**ZnSe (zinc blende): solving for the share of Se replaced by S that yields a given lattice parameter c**

This search looks for the share of Se replaced by S that brings the lattice parameter c of ZnSe (zinc blende) to 5.4710 Å within 0.0100 Å, using VASP 6.6.1 with r2SCAN. Only the following settings are available for runs: 0, 33.3, 66.7 and 100 %.

We start at 33.3 % and get 5.5674 Å.

That is too high, and one run does not tell us which way to go, so we try 66.7 % next. It gives 5.4742 Å. That is close enough to 5.4710 Å, and the search ends after two runs.